To establish the biaxial strain in the (0001) plane at which the maximum zone-centre phonon frequency without LO shift of GeSn2Se6 (P-31m) equaled 211.96 cm⁻¹ to within 0.60 cm⁻¹, a series of MACE-MPA-0+D3(BJ) calculations was run in MACE. Only the settings -1.2, 0, +1.2 and +2.4 % were available for the calculations.

At 0 %, the initial run resulted in 208.83 cm⁻¹.
The value so far was too low, so a second calculation was performed at +2.4 % to determine the direction. This gave 201.02 cm⁻¹.
Drawing a straight line through the last two points gave an estimate of about −1.0 %. The nearest available setting was −1.2 %, which gave 212.36 cm⁻¹.
The result was accordingly accepted as matching the target of 211.96 cm⁻¹, and the search was stopped.